We seek the biaxial strain in the (111) plane at which ZnSe (zinc blende) has a volume per atom of 22.755 Å³, within 0.050 Å³. The answer comes from Stillinger-Weber calculations in LAMMPS 22 Jul 2025. The available settings are -2, -1, 0, +1 and +2 %. No others can be used.

At +1 %, the first run yields 23.041 Å³. The current result is too high. Because stretching a crystal usually gives it more volume, the search turned to 0 %, which gave 22.773 Å³. The result lies within the tolerance. No further runs are needed.